Which of 12 point defects in crystals that contain nitrogen has a substitution energy of 1.9 eV, within 0.2 eV? To answer this, the substitution energy is calculated candidate by candidate at the r2SCAN level using the unnamed code. The change in volume per atom of each candidate, known from earlier calculations, is listed below.

```
candidate   crystal structure                      defect  change in volume (%)
Si3Ge2SnN8                 Pm  Al-doped, cell of 42 atoms                   1.3
Ga4PN3                  P-43m   C-doped, cell of 32 atoms                   0.5
Al4Ga2P3N3               P3m1  In-doped, cell of 48 atoms                   1.1
Hf4CN2                 I4/mmm   O-doped, cell of 35 atoms                   0.0
AlN               zinc blende  Te-doped, cell of 54 atoms                   2.6
Sc6In2CN                Fm-3m  Ga-doped, cell of 40 atoms                  -0.7
Zr3NbC2N2                R-3m  Ta-doped, cell of 32 atoms                  -0.1
VRuN                    I-4m2   O-doped, cell of 30 atoms                   0.3
TiMo7N8                  P3m1   P-doped, cell of 32 atoms                   3.5
AgBC4N4                 P-43m  Zn-doped, cell of 40 atoms                   4.8
YSc3Al2N6                  C2  Cd-doped, cell of 36 atoms                   1.6
WN                    WC type  Bi-doped, cell of 36 atoms                   5.0
```

In the case of point defects in crystals that contain nitrogen, earlier work shows that a larger change in volume per atom is largely associated with a higher substitution energy, and the search is steered accordingly.

1. We begin with Zn-doped AgBC4N4, for which the substitution energy is 3.2 eV.
2. Since the result lies above the target, the next candidate should have a smaller change in volume per atom. The choice is P-doped TiMo7N8 (3.5 %), giving 2.0 eV.

The result agrees with 1.9 eV within the tolerance, so this crystal is the one sought.